Which of 11 crystals that contain gallium has an effective electron mass of 0.480 mₑ, within 0.020 mₑ? We calculate the effective electron mass one candidate at a time with PBEsol in VASP.

Earlier work has given us the minimum direct gap for all candidates, shown in the following table.

| candidate | minimum direct gap (eV) |
|---|---|
| Al2GaB3N6 (P31m) | 3.97 |
| Ga7BP8 (Pm) | 0.92 |
| AlGa3InAs5 (Imm2) | 0.37 |
| LiGaSiO4 (C2/m) | 3.54 |
| GaIn4BP6 (Cm) | 0.41 |
| ScAlGaN3 (Imm2) | 1.99 |
| Al2GaSbP2 (Imm2) | 0.67 |
| Li3GaN2 (I4_1/amd) | 1.73 |
| LuGaO3 (cubic perovskite) | 3.77 |
| Al3Ga2In3N8 (Pm) | 1.11 |
| Y4AlGaAs6 (P3m1) | 0.52 |

Earlier results for crystals that contain gallium show that those with a larger minimum direct gap mostly have a larger effective electron mass. We use this to guide the choice.

The search begins with Li3GaN2, which gives 0.365 mₑ.

We need to go up, so we try a larger minimum direct gap: ScAlGaN3 at 1.99 eV, which gives 0.479 mₑ.

That lies close enough to 0.480 mₑ, so this is the crystal the search was meant to find.